For Sb (R-3m), I determine with PBEsol calculations in Quantum ESPRESSO the biaxial strain in the (10-10) plane at which the volume per atom comes to 29.6 Å³ within 0.1 Å³. The settings available to me were -2, -1, 0, +1 and +2 %, and I have no results in between.

My first run, at 0 %, gives 29.9 Å³.

At this point my result was too high. It is known that stretching a crystal usually gives it more volume, so the next setting I chose was -1 %, and it yielded 29.5 Å³. This matches the target of 29.6 Å³ within the tolerance, so I stopped the search after two runs.